## Films with (010) faces that contain silicon: locating a crystal with a chosen work function

Target: a work function of 4.33 eV, within 0.02 eV. Candidates: 8 films with (010) faces that contain silicon. Method: PBEsol in the unnamed code, one candidate per run.

Earlier calculations give the mean nearest-neighbour distance of each candidate:

\begin{tabular}{lrrr}
\hline
candidate & crystal structure & film & mean nearest-neighbour distance (Å) \\
\hline
Sc2Pt3Si2(010) & Pbam & 4.3 Å & 2.512 \\
W3Si5Ge(010) & Fmm2 & 6.8 Å & 2.522 \\
NiPtSi2(010) & Pmc2\_1 & 17.3 Å & 2.315 \\
Th2SiGe(010) & Pmc2\_1 & 11.7 Å & 2.830 \\
SiGe3SnPb2C(010) & Amm2 & 12.4 Å & 2.361 \\
Pd2SiGe(010) & Pmc2\_1 & 18.5 Å & 2.440 \\
Ti2TaNbSi4(010) & – & 10 Å, Nb at the surface & 2.460 \\
TiSi(010) & Pnma & 5.4 Å & 2.432 \\
\hline
\end{tabular}

Among films with (010) faces that contain silicon, those with a larger mean nearest-neighbour distance mostly have a smaller work function, according to earlier results. The search uses this trend. A first calculation, for Sc2Pt3Si2(010), gives 3.85 eV. Since the value is too low, we try NiPtSi2(010). Its mean nearest-neighbour distance of 2.315 Å is smaller. The result is 4.77 eV. By a straight line through the last two points, the target lies near a mean nearest-neighbour distance of 2.409 Å. We take TiSi(010), with 2.432 Å, and obtain 4.15 eV. The last two results suggest, by a linear estimate, a mean nearest-neighbour distance of about 2.398 Å. SiGe3SnPb2C(010) is closest among those left, at 2.361 Å. It yields 4.41 eV. We report a negative result. Based on the data and the selection rule, the sought crystal should have a mean nearest-neighbour distance from 2.361 Å to 2.432 Å. The remaining candidates all lie outside this interval. SiGe3SnPb2C(010) came closest, with 4.41 eV.